At which biaxial strain in its plane does the film height of ZnPbSe2 (single layer) reach 5.09 Å, within 0.01 Å? This is determined here through PBE calculations in VASP 6.6.1. Results can be obtained at 0, +1.5, +3 and +4.5 %. Intermediate or additional settings are not available.

The run at +1.5 % returns 5.00 Å. A second run is needed to find the direction, the first value being too low. It is made at 0 % and gives 5.09 Å. This lies within the tolerance, and the search ends here.